Goal: among 10 crystals that contain phosphorus, one with a band gap of 0.68 eV, within 0.04 eV. I run PBEsol in FLEUR MaX-R8.1 on the candidates one after the other. For each candidate I already have the mean atomic mass:

```
candidate   structure  mean atomic mass (u)
LaNiPO         P4/nmm                  61.1
AlP              Pa-3                  29.0
AlBPN            P3m1                  20.7
Li2Zn2AsP       P-4m2                  41.8
BaSrCd4P4        C2/m                  79.8
Y2AsP          P4/mmm                  70.9
GaIn3As3P        Pmm2                  83.7
Mg6AsP2Br3        R32                  43.5
MnFeCo2P2      Pmn2_1                  48.4
La4P3Te         Pm-3m                  97.0
```

For crystals that contain phosphorus, earlier results suggest that when the mean atomic mass is higher, the band gap is mostly smaller. That guides my next pick.

1. I started with AlP and got 1.05 eV.
2. Above target. Next candidate: MnFeCo2P2, mean atomic mass 48.4 u, which is higher. It gives 0.00 eV.
3. By a straight line through the last two points, the target lies at a mean atomic mass of about 35.8 u. Of the candidates left, Li2Zn2AsP is closest with 41.8 u. It gives 0.84 eV.
4. Linear estimate: mean atomic mass about 43.1 u. Nearest remaining: Mg6AsP2Br3, 43.5 u. Result: 0.68 eV.

Close enough to 0.68 eV. This is the one.